Change in volume per atom of GeO2 (rutile) as a function of pressure

We determine, with rigid-ion Morse in LAMMPS 22 Jul 2025, the pressure at which GeO2 (rutile) attains a change in volume per atom of -1.103 % to within 0.100 %. The accessible settings are restricted to 3, 6, 9 and 12 GPa.

Starting at 12 GPa gives -3.818 %. The opening run at an extreme setting came out too low, which leaves settings on one side only. At 9 GPa, the value is -2.940 %.

Linear estimation puts the target at about 2.7 GPa. The nearest setting available is 3 GPa, giving -1.040 %. This satisfies the tolerance, and the search is complete after three runs.